Calculations with r2SCAN+rVV10 in VASP are carried out at several settings of strain along [100] under uniaxial stress in order to determine where the density of Mo4Te5S3 (Cm) reaches 6.936 g/cm³, within 0.006 g/cm³. Runs can be carried out at -2.25, -1.5, -0.75 and 0 % only.

Starting at 0 %, the value obtained is 6.809 g/cm³. The present value is too low. As stretching a crystal usually lowers its density, the appropriate next setting is -1.5 %. The calculation at this setting gives 6.894 g/cm³. Fitting a straight line to the two most recent runs gives an estimate of about -2.24 %. The nearest setting that can be used is -2.25 %, where the result is 6.938 g/cm³. The result matches the target within the tolerance, and the workflow stops after three runs.